For Nb5P6 (P6_3/mcm), we search for the biaxial strain in the (0001) plane that gives an in-plane stress of 3.287 GPa, within 0.300 GPa. Each run uses PBEsol in Quantum ESPRESSO. We can run the calculations only at -1.5, -0.75, +0.75 and +1.5 %.

The first run, at -1.5 %, gives -3.573 GPa. With the value too low, we turn to +0.75 %, because more stretching needs more tensile stress. This run gives 1.761 GPa. The linear estimate from the last two runs points to about +1.39 %, so we run the nearest setting, +1.5 %, and get 3.360 GPa. That is close enough to the target of 3.287 GPa, and the search ends.